Crystals of three elements screened for minimum direct gap

Among 10 crystals of three elements, the target is a minimum direct gap of 1.683 eV to within 0.200 eV. Calculations use PBEsol+D3(BJ) in SIESTA 5.4.2 and treat one candidate at a time. The structures had been relaxed with LDA before these calculations.

The following table gives the known mean atomic mass of every candidate.

```
candidate	mean atomic mass (u)
AlGa4As5 (R3m)	68
AlGa4N5 (R3m)	38
AlGa4P5 (R3m)	46
K2SeBr6 (Fm-3m)	71
Si2GeO6 (C2)	25
AlAgTe2 (I-42d)	98
MgZn4S5 (R3m)	45
Si2CO6 (C2)	18
Si2SnO6 (C2)	30
AlGa4Sb5 (R3m)	91
```

Earlier results show a trend for crystals of three elements. Those whose mean atomic mass is higher mostly have a smaller minimum direct gap, and this guides the selection.

1. For Si2GeO6, the first candidate, the minimum direct gap comes out at 4.942 eV.
2. That is too high, so a crystal with a higher mean atomic mass comes next: K2SeBr6, with a mean atomic mass of 71 u. It gives 1.657 eV.

This value matches the target of 1.683 eV within the tolerance, so the search ends with this crystal.